**Matching a set elastic constant C13 among crystals of space group R-3m**

Among 10 crystals of space group R-3m, one with an elastic constant C13 of 123 GPa, within 4 GPa, is sought. Each candidate gets its own PET-OMat-S calculation in UPET. Known volume per atom of the candidates, taken from earlier calculations:

\begin{tabular}{lr}
\hline
candidate & volume per atom (Å³) \\
\hline
CuIr & 13.4 \\
TiNbAl2Ni4 & 13.1 \\
Cd2AsCl & 24.7 \\
Sc5In2N7 & 11.9 \\
YInN2 & 13.8 \\
NiRuGe4 & 16.6 \\
Hf3TaC4 & 12.2 \\
Pb2TeS & 31.0 \\
TlPb & 31.6 \\
Zr2Hf2VN5 & 11.4 \\
\hline
\end{tabular}

For crystals of space group R-3m, earlier calculations found a lower elastic constant C13 mostly where the volume per atom is larger. The next candidate is picked on that basis.

A first calculation for Hf3TaC4 gives 139 GPa. That is too high, so the next candidate should have a larger volume per atom: YInN2, with 13.8 Å³, which gives 82 GPa. Following a straight line through the last two results, a volume per atom of about 12.6 Å³ should fit. TiNbAl2Ni4, with 13.1 Å³, is the nearest remaining and gives 124 GPa. That matches the target of 123 GPa within the tolerance. Search done after three runs.